## Finding the share of Nb replaced by V that gives NbC (rock salt) the wanted density

Goal: the share of Nb replaced by V that brings the density of NbC (rock salt) to 6.70 g/cm³, within 0.10 g/cm³. Each run is a calculation with PBEsol in Quantum ESPRESSO 7.5. The setup allows runs at 0, 33.3, 66.7 and 100 %, with no settings in between or beyond these.

The first run, at 33.3 %, gives 7.32 g/cm³. This is above the target. To see how the value responds, I run at 100 % as well and get 6.00 g/cm³.

A linear estimate from the last two points puts the target near 65 %. I run at 66.7 %, the closest setting, and get 6.69 g/cm³. The target of 6.70 g/cm³ is now met within the tolerance, so the search ends after three runs.